# Setting the density of Ca3H2I4 (I4/mmm) by pressure

For Ca3H2I4 (I4/mmm), we look for the pressure that brings the density to 3.3 g/cm³, to within 0.1 g/cm³, using PET-MAD-S 1.6 calculations in UPET. The available settings are limited to 0, 1.5, 3 and 6 GPa.

The search opens with a run at 6 GPa. The result is 3.8 g/cm³. The current value is too high. It is known that pressure raises the density, so 1.5 GPa is the sensible next setting. It gives 3.3 g/cm³. That is within tolerance of the target, so the search stops here after two runs.